Among 14 crystals of space group P2, one is to be found whose formation energy equals −2.464 eV/atom within a tolerance of 0.100 eV/atom. The candidates are calculated one after another, with PBEsol in VASP.

The table below lists the volume per atom of the candidates, taken from earlier calculations.

```
candidate	volume per atom (Å³)
SiGeSnS6	29.87
ZrHfNb2O8	11.98
HfSiGeSnS8	19.51
HfSiGeSnSe8	23.00
ZrMoSi4	14.65
TiSiGeO6	16.70
PdPtTe2Se2	21.97
ZrHfTiMoO8	12.97
TiTaMoSi6	13.79
HfSiGeSnO8	10.00
Ca2Ag3AuSi2S8	20.67
ZrHfTiSiO8	11.88
MgCdMo2O8	11.66
Hg2TeSe	27.74
```

Among crystals of space group P2, a larger volume per atom has mostly been found to go with a higher formation energy. The choice of candidates is guided accordingly.

1. A first calculation is made for ZrMoSi4, giving −0.588 eV/atom.
2. As the result is too high, HfSiGeSnO8 is taken next, its volume per atom of 10.00 Å³ being smaller. The calculation gives −2.462 eV/atom.

Since the target of −2.464 eV/atom is met within the tolerance, this crystal is taken as the answer.